The question here is which of 11 crystals of four elements has a bulk modulus of 58.69 GPa, within 1.00 GPa. The bulk modulus is calculated one candidate at a time with GFN1-xTB in tblite 0.8.0. The table below lists the mean nearest-neighbour distance of each candidate, taken from earlier calculations.

| candidate | mean nearest-neighbour distance (Å) |
|---|---|
| Al4SbAs2P (P-42m) | 2.404 |
| Al2GaInP4 (Pm) | 2.411 |
| Al2Ga4SbP5 (Pm) | 2.416 |
| Al3InAs2P2 (Pm) | 2.395 |
| YGa4InN6 (Cm) | 1.973 |
| AlGa3SbAs3 (P3m1) | 2.483 |
| Ga4SbAs2P (Cm) | 2.483 |
| HfTaSi8C10 (Cm) | 1.941 |
| GaInAsP (Pmm2) | 2.496 |
| Al2InAsP2 (Imm2) | 2.426 |
| AlGaIn2P4 (Cm) | 2.435 |

Among crystals of four elements, the bulk modulus has mostly been found to decrease as the mean nearest-neighbour distance becomes larger in earlier results, so this helped decide which candidate to try next.

The first calculation is for Al3InAs2P2 and gives 64.72 GPa. The value is too high. The next choice is therefore Al2InAsP2, which has a larger mean nearest-neighbour distance of 2.426 Å, and its result is 67.70 GPa. With Al2InAsP2, the value moved away from the target instead of closer, which shows that the mean nearest-neighbour distance does not decide everything. The search therefore continues. Since the result is above the target, a crystal with a larger mean nearest-neighbour distance is chosen next. This is AlGa3SbAs3, whose mean nearest-neighbour distance is 2.483 Å, and it gives 59.08 GPa. This result is close enough to the target of 58.69 GPa, so the search ends with this crystal after three runs.